This part asks at which share of Ti replaced by Sc the lattice parameter a of Ti (hcp) comes to 3.22 Å, with a tolerance of 0.02 Å. To answer this, calculations were run with PBEsol in Quantum ESPRESSO. Calculations can only be carried out at the following settings: 0, 12.5, 50 and 87.5 %.

At 12.5 %, the first calculation gives 2.95 Å. The value is below the target. Since a single run does not show the direction, a second run at 50 % is needed, and it gives 3.09 Å. A linear estimate from the last two runs gives about 85 %. The next run is therefore made at 87.5 %, the nearest available setting, and gives 3.23 Å. This result is close enough to the target of 3.22 Å, and the search stops after three runs.